The share of P replaced by As at which AlIn5P6 (Pmm2) reaches a given volume per atom

At which share of P replaced by As does the volume per atom of AlIn5P6 (Pmm2) reach 27.3 Å³, within 0.1 Å³? Calculations with PBEsol in VASP 6.6.1 answer this. Calculations are available only at the following settings: 0, 33.3, 66.7, 83.3 and 100 %.

Starting at 66.7 %, we find 26.3 Å³.

This is too low, and a single run does not tell us in which direction to move, so a second run is made at 83.3 %. It gives 26.8 Å³.

The last two runs, joined by a straight line, point to roughly 100 %. At 100 %, the nearest available setting, the result is 27.3 Å³.

The result meets the target of 27.3 Å³ within the tolerance, which ends the search after three runs.